The task is to find the share of O replaced by S that brings the Young's modulus of Zn3CdO4 (Amm2) to 45.58 GPa, within 1.00 GPa. Each run is a calculation with SevenNet-l3i5 in SevenNet. The calculations are limited to the settings 0, 25, 50 and 75 %.

Step 1: run at 25 %. The value is 71.48 GPa. The value exceeds the target. We do not yet know the direction of change, so a second run is made at 0 %. The result is 72.67 GPa.

That step was in the wrong direction. We turn around and run at 50 %. It yields 58.10 GPa. We draw a straight line through the last two results. It meets the target near 93 %. We run at 75 %, the closest setting, and get 45.80 GPa. That is close enough to 45.58 GPa. No further run is needed.